The biaxial strain in the (010) plane at which the mean nearest-neighbour distance of Cd3TeSe2 (Cmc2_1) reaches 2.6756 Å, within 0.0020 Å, was sought by calculations at the PBEsol level with VASP 6.6.1. Runs are available at -2, -1, 0, +1 and +2 % only.

The starting point was -2 %, for which 2.6453 Å was found. A value that is too low has been obtained up to this point. Since stretching a crystal usually moves its atoms apart, the setting 0 % is selected next, and the result is 2.6647 Å. A straight line through the last two runs reaches the target at about +1.1 %. The nearest available setting, +1 %, was used next and gave 2.6753 Å. The tolerance is met, and the search is concluded with three runs in total.